The task is to pick out, from 15 films with (11-20) faces that contain selenium, a crystal whose minimum direct gap is 2.171 eV within 0.050 eV. Candidates are run one after another with PBEsol in the unnamed code.

The candidates and their mean nearest-neighbour distances, known from earlier runs:

| candidate | crystal structure | film | mean nearest-neighbour distance (Å) |
|---|---|---|---|
| Pb5Te3Se2(11-20) | R-3m | 4.5 Å | 2.915 |
| ZnHgTeSe(11-20) | R3m | 6.5 Å | 2.498 |
| ZnCdSeS(11-20) | R3m | 10.0 Å | 2.388 |
| Be3CdSeS3(11-20) | R3m | 5.4 Å | 2.129 |
| ScInSe2(11-20) | R3m | 5.7 Å | 2.626 |
| GeSnTeSe(11-20) | R3m | 6.3 Å | 2.637 |
| Zn2BeSe2S(11-20) | P3m1 | 7.6 Å | 2.235 |
| ZnHgSeS(11-20) | P3m1 | 6.1 Å | 2.382 |
| Zn2CdSe2S(11-20) | P3m1 | 8.1 Å | 2.369 |
| Zn2Cd2SeS3(11-20) | R3m | 6.0 Å | 2.362 |
| Zn5Te2Se2S(11-20) | R3m | 6.1 Å | 2.416 |
| Zn2Hg3Te4Se(11-20) | R3m | 4.4 Å | 2.589 |
| Cd3SeS2(11-20) | P-3m1 | 3.9 Å | 2.495 |
| InHgPSe(11-20) | R3m | 6.3 Å | 2.515 |
| Zn2BeTeSe2(11-20) | P3m1 | 9.9 Å | 2.327 |

Earlier results for films with (11-20) faces that contain selenium show that those with a larger mean nearest-neighbour distance mostly have a smaller minimum direct gap. Used this to choose the next candidate.

Began with Pb5Te3Se2(11-20) and got 1.203 eV. The value is too low, so the next pick has a smaller mean nearest-neighbour distance. Zn2Hg3Te4Se(11-20), with 2.589 Å, gives 1.664 eV. Linear estimate from the last two results: target near a mean nearest-neighbour distance of 2.230 Å. Closest remaining candidate is Zn2BeSe2S(11-20) (2.235 Å). Result: 2.501 eV. The last two results, joined by a straight line, meet the target at a mean nearest-neighbour distance of about 2.375 Å. Of the remaining crystals, Zn2CdSe2S(11-20) (2.369 Å) is closest. It gives 1.790 eV. From a linear estimate the target should lie at a mean nearest-neighbour distance of about 2.297 Å. The nearest candidate still untried is Zn2BeTeSe2(11-20), at 2.327 Å, which gives 1.946 eV. Search finished after five runs with no match. On the present results and the search rule, the mean nearest-neighbour distance wanted lies between 2.235 Å and 2.327 Å. The untried candidates all fall outside that range. Of those calculated, Zn2BeTeSe2(11-20) came closest, at 1.946 eV.